### Dependence of the minimum direct gap of Al3AsP2 (P3m1) on biaxial strain in the (0001) plane, with a search for a set value

Calculations with PBE0@PBE in GPAW serve to establish the biaxial strain in the (0001) plane at which Al3AsP2 (P3m1) attains a minimum direct gap of 3.744 eV, within 0.020 eV. The calculations used structures previously relaxed with PBE. The available runs are restricted to the settings 0, +0.8, +1.6 and +2.4 %.

Starting at +1.6 %, the calculation returns 3.634 eV. This is below the target, and a single run does not show in which direction to move. A second run is therefore made at 0 %. It gives 3.836 eV.

The last two results, joined by a straight line, reach the target at roughly +0.73 %. At +0.8 %, the nearest available setting, the result is 3.735 eV. With this result the target of 3.744 eV is met within the tolerance, and the search ends.